We search 10 crystals of space group Pna2_1 for a volume per atom of 12.5 Å³, allowing 0.3 Å³ either way. One candidate at a time, the volume per atom is calculated with PBE in VASP 6.6.1.

For every candidate, the mean atomic mass is known in advance and listed below.

| candidate | mean atomic mass (u) |
|---|---|
| Tl2NiAuBi2 | 180 |
| ScInN2 | 47 |
| ZnSiN2 | 30 |
| ScGaN2 | 36 |
| ScBN2 | 21 |
| GaInN2 | 53 |
| ScAlN2 | 25 |
| NiAgSb | 96 |
| NaAlO2 | 20 |
| NaGaO2 | 31 |

When choosing among crystals of space group Pna2_1, it helps that a higher mean atomic mass has mostly gone with a larger volume per atom in earlier results for such crystals. We let this guide the search.

Starting with NaGaO2, we find a volume per atom of 13.7 Å³. The result is above the target. We therefore move to a lower mean atomic mass and try NaAlO2 (20 u), which gives 12.7 Å³. With that, this crystal meets the target of 12.5 Å³, and no further candidates need checking.